G0W0@r2SCAN calculations in VASP, done one candidate at a time, are used to find which of 9 crystals that contain aluminium has a band gap within 0.09 eV of 1.92 eV. The atomic positions and cell shapes had already been relaxed with PBEsol, not with the method used for these calculations. Each candidate is listed with its mean atomic mass, which is known beforehand.

```
candidate,structure,mean atomic mass (u)
AlAgO2,I-42d,41.7
AlGaAsP,Pmm2,50.7
Al2Ag2S3O,C2,47.7
Li3AlGa2O6,P-31m,23.6
NbAlO4,P2_12_12,30.6
AlGaSbAs,R3m,73.3
AlGa2Cu3O6,C2/m,37.8
Al3Ga3Sb2As3P,Cm,65.8
AlGa2Ag3O6,C2/m,48.8
```

For crystals that contain aluminium, earlier results suggest that the band gap is mostly smaller where the mean atomic mass is higher. We use this as a guide.

We start with AlGa2Cu3O6, which gives 2.71 eV.

The result is too high. Going to a higher mean atomic mass leads us to Al2Ag2S3O (mean atomic mass 47.7 u), with a result of 3.34 eV.

Contrary to the rule of thumb, Al2Ag2S3O takes us away from the target. More than the mean atomic mass is at play, so the search continues. Because the last result is too high, the next choice is Al3Ga3Sb2As3P, a crystal with a higher mean atomic mass (65.8 u). It gives 1.54 eV.

The result lies below the target, so we pick AlGaAsP, whose mean atomic mass of 50.7 u is lower. Its result is 1.97 eV.

The result is within the tolerance, so this is the crystal we were looking for.